Out of 11 films that contain aluminium, we want the one with an electron affinity of 1.43 eV, give or take 0.07 eV. Each candidate gets its own LAK run in VASP. We didn't relax the structures in this step. They'd been relaxed with PBEsol before.

Here is what earlier calculations give for the band gap of each candidate.

\begin{tabular}{lrrr}
\hline
candidate & crystal structure & film & band gap (eV) \\
\hline
AlGa2SbAs2(010) & Imm2 & 10.3 Å & 0.937 \\
Al2SiGeO7(010) & Cm & 11.8 Å & 3.674 \\
Al2Ga3Sb5(11-20) & R3m & 8.7 Å & 0.917 \\
AlIn2Sb3(100) & I-4m2 & 9.1 Å & 1.008 \\
Sc2AlN3(001) & Immm & 18.3 Å & 1.122 \\
Al2O3(0001) & R-3c & 10.8 Å & 5.579 \\
Al3Sb2As(11-20) & P3m1 & 10.6 Å & 0.972 \\
AlGaSbP(11-20) & P3m1 & 8.2 Å & 1.565 \\
InAlN2(11-20) & R3m & 8.3 Å & 1.287 \\
ScAlN2(001) & I4\_1/amd & 4.2 Å & 1.418 \\
AlIn2N3(110) & – & 11 Å, Al at the surface & 0.764 \\
\hline
\end{tabular}

Here is a useful trend. Among films that contain aluminium, when the band gap is larger, the electron affinity is mostly smaller. Earlier results show this. We follow it.

1. First candidate: Sc2AlN3(001). Result: 2.49 eV.
2. Too high. So next we want a larger band gap. That's AlGaSbP(11-20), at 1.565 eV. It gives 3.66 eV.
3. With AlGaSbP(11-20) we drifted away from the target. So there's more to it than the band gap. Let's continue. Since the value is too high, we picked Al2O3(0001), which has a larger band gap of 5.579 eV. The result is 1.47 eV.

That does it. The value for Al2O3(0001) is 1.47 eV, within range of 1.43 eV.